**Finding the pressure at which CuI (zinc blende) reaches a target longitudinal speed of sound**

The goal is a longitudinal speed of sound of 3.501 km/s for CuI (zinc blende), within 0.007 km/s, by adjusting the pressure. The runs below were done with PBEsol in Quantum ESPRESSO. Of all the settings one might want, only 0, 0.5, 1 and 2 GPa can actually be computed.

The first run, at 1 GPa, gives 3.543 km/s.

The value is above the target. With only one point the direction is unknown, so I tried 2 GPa next, which gives 3.619 km/s.

Drawing a straight line through the last two points puts the target near 0.45 GPa. I used 0.5 GPa, the closest available setting, and got 3.514 km/s.

That moved in the right direction but not far enough. Going further, to 0 GPa, gives 3.479 km/s.

Between the neighbouring settings 0 GPa and 0.5 GPa the result passes through 3.501 km/s, but neither run lands within tolerance, so no setting qualifies. The nearest is 0.5 GPa, giving 3.514 km/s. A linear estimate between the two places the target near 0.31 GPa.